# Search of crystals of two elements for a crystal of given minimum direct gap

The aim is to find, among 11 crystals of two elements, a crystal with a minimum direct gap of 3.857 eV, to within 0.200 eV. Each candidate is calculated in turn with PBEsol+D3(BJ)-ATM in the unnamed code. The table below lists the volume per atom of every candidate, taken from earlier calculations.

```
candidate    structure  volume per atom (Å³)
WSe2          P6_3/mmc                 18.90
BeS        zinc blende                 13.84
MgBr2           rutile                 25.39
MgH2            rutile                  9.75
AlAs       zinc blende                 22.30
AlSb       zinc blende                 28.37
ThO2          fluorite                 14.12
SiGe3              R3m                 21.52
MgCl2           rutile                 21.02
MgF2            rutile                 10.82
MoSe2         P6_3/mmc                 18.76
```

Within crystals of two elements, earlier results link a larger volume per atom to a smaller minimum direct gap in most cases. I let this steer the search. The search begins with SiGe3, with a minimum direct gap of 0.431 eV. That is too low, so I turn to a crystal with a smaller volume per atom: MgF2, at 10.82 Å³. It gives 6.988 eV. A straight line through the last two results puts the target at a volume per atom of about 15.93 Å³. Of those left, ThO2 comes nearest (14.12 Å³), and it gives 4.494 eV. Too high. I pick MoSe2, with a larger volume per atom of 18.76 Å³, and get 1.545 eV. The search closes without a hit. Aiming at 3.857 eV, I expected the wanted volume per atom to fall between 14.12 Å³ and 18.76 Å³, following the results so far and the search rule. No candidate left untried falls in that range. My closest result was 4.494 eV, for ThO2.